Selecting one of the sheets that contain tellurium by its work function

Which of 9 sheets that contain tellurium reaches a work function of 4.408 eV, within 0.020 eV? To answer this, I computed the work function of one candidate at a time with PBE+D3(BJ) in the unnamed code. The following table gives the previously calculated mean nearest-neighbour distance for each candidate.

| candidate | form | mean nearest-neighbour distance (Å) |
|---|---|---|
| NbWTe4 | single layer | 2.7433 |
| TiTe2 | single layer | 2.7598 |
| WMoTe4 | single layer | 2.7402 |
| NbCoTe2 | 2 layers | 2.5350 |
| MoTe2 | 3 layers | 2.7310 |
| Hf2Te2SeS | 4 layers | 2.6708 |
| TaGaTe4 | single layer | 2.7954 |
| ZrTiTe4 | 2 layers | 2.7956 |
| TiVTe4 | single layer | 2.7196 |

Earlier results for sheets that contain tellurium show that those with a larger mean nearest-neighbour distance mostly have a larger work function. I used this trend to guide the choice of candidates.

The search opened with TaGaTe4, which yielded 4.766 eV. The value exceeds the target. I therefore chose a candidate with a smaller mean nearest-neighbour distance, namely Hf2Te2SeS (2.6708 Å), and obtained 4.848 eV. With Hf2Te2SeS, the value went the wrong way, despite the rule of thumb. I conclude that the mean nearest-neighbour distance is not all that counts, and I continued with the remaining candidates. With the result too high, I selected NbCoTe2, which has a smaller mean nearest-neighbour distance of 2.5350 Å. It yielded 4.394 eV. This matches the target of 4.408 eV within the tolerance, so the search ended here after three runs.